### Crystals that contain aluminium: looking for a chosen effective hole mass

The question now is which of 11 crystals that contain aluminium has an effective hole mass of 0.193 mₑ, to within 0.020 mₑ. I calculate the effective hole mass with r2SCAN+D3(BJ) in GPAW 26.7.0, one candidate at a time. I should add that the structures themselves were relaxed earlier with PBEsol, not with the method used for these values. From earlier calculations I already know the band gap of each candidate:

| candidate | band gap (eV) |
|---|---|
| AlGaHgS4 (I-4) | 2.365 |
| Ba3Al3SiGe2H3 (R3) | 0.936 |
| Al3Ga3As4P2 (Cm) | 1.728 |
| InAlN2 (Pmc2_1) | 1.798 |
| Al3Ga3As2P4 (Cm) | 1.691 |
| Ba3Al3Si2GeH3 (R3) | 0.929 |
| AlGa3Sb2P2 (Pmm2) | 0.601 |
| Ga3AlAs4 (Pm) | 1.283 |
| Al2Ga3In3As8 (Pm) | 0.741 |
| Al3As2P (I-4m2) | 1.805 |
| AlGa3Sb2As2 (Pmm2) | 0.480 |

For crystals that contain aluminium, I know from earlier results that the effective hole mass mostly rises with the band gap. Where I need a larger effective hole mass, I pick a candidate whose band gap is larger.

For Al3As2P, the first candidate, I find 0.298 mₑ. Too high, then. I move to Al3Ga3As2P4, whose band gap is smaller at 1.691 eV, and get 0.256 mₑ. That is too high, so I turn to a crystal with a smaller band gap: Ga3AlAs4, at 1.283 eV. It gives 0.188 mₑ. The result lies within the tolerance of the target, which makes this the crystal I wanted.